## Which of the crystals of three elements has the required density

The problem is to find which of 13 crystals of three elements has a density of 6.19 g/cm³, within 0.30 g/cm³. The density is calculated with GAM in VASP 6.6.1, for one candidate at a time. We have at our disposal the mean atomic mass of each candidate, listed in the table below.

```
candidate  structure  mean atomic mass (u)
AlCuPd2       I4/mmm                    76
Co3InN         Pm-3m                    61
SiPbP2         I-42d                    74
Al4Ni3Ag       Im-3m                    49
In2AsP          P3m1                    84
MgHF          P4/nmm                    15
ZnGeP2         I-42d                    50
MgSiP2         I-42d                    29
CuPN2          I-42d                    31
Mg3SbN         Pm-3m                    42
NaPN2          I-42d                    20
AlCuS2      P6_3/mmc                    39
IrGeP         Pmn2_1                    99
```

For crystals of three elements, earlier results indicate that the density is mostly higher where the mean atomic mass is higher. The choice of candidate is guided accordingly. The first calculation, for AlCuPd2, yields a density of 8.81 g/cm³. The result exceeds the target. We therefore turn to Al4Ni3Ag, whose mean atomic mass is lower at 49 u, and obtain 6.15 g/cm³. This meets the requirement, and the search is complete after two runs.